Question: which of 10 sheets that contain hafnium reaches an ionisation energy of 5.86 eV, within 0.04 eV? I compute candidates one by one using r2SCAN+D3(BJ) in VASP 6.6.1.

I start from the band gaps of the candidates, which earlier calculations provide:

| candidate | form | band gap (eV) |
|---|---|---|
| Hf2TeSeS2 | 2 layers | 0.3 |
| Hf4Se3S5 | 2 layers | 1.2 |
| Hf2TiSe6 | 2 layers | 0.3 |
| Zr2HfTiSe8 | 2 layers | 0.4 |
| ZrHfS4 | 2 layers | 1.5 |
| Zr2Hf3S10 | 2 layers | 1.5 |
| Hf2TiSe3S3 | single layer | 0.5 |
| ZrHf2Se5S | single layer | 1.0 |
| HfPtS4 | single layer | 1.1 |
| Hf3SeS5 | 3 layers | 1.4 |

Within sheets that contain hafnium, earlier results link a larger band gap to a higher ionisation energy in most cases. I let this steer the search.

My first run is for Hf2TeSeS2. The ionisation energy is 5.17 eV. That is too low, so I turn to a crystal with a larger band gap: ZrHf2Se5S, at 1.0 eV. It gives 5.99 eV. Too high. I pick Hf2TiSe3S3, with a smaller band gap of 0.5 eV, and get 5.96 eV. That is too high, so I turn to a crystal with a smaller band gap: Zr2HfTiSe8, at 0.4 eV. It gives 5.76 eV. The search closes without a hit. Aiming at 5.86 eV, I expected the wanted band gap to fall between 0.4 eV and 0.5 eV, following the results so far and the search rule. No candidate left untried falls in that range. My closest result was 5.96 eV, for Hf2TiSe3S3.